### Which pressure brings Co (fcc) to the target Fermi velocity?

The aim is to find the pressure at which Co (fcc) reaches a Fermi velocity of 3.85 ×10⁵ m/s, to within 0.01 ×10⁵ m/s. We use PBEsol calculations, run in VASP. The settings we can compute are limited to 0, 5, 10 and 20 GPa.

To begin with, we calculate at 5 GPa and get 3.79 ×10⁵ m/s. That is too low, and one run does not tell us which way to go, so we try a second run at 10 GPa. It gives 3.82 ×10⁵ m/s. That moved in the right direction, though not far enough. The next run is at 20 GPa, further on, and gives 3.86 ×10⁵ m/s. That falls within the tolerance, which finishes the search after three runs.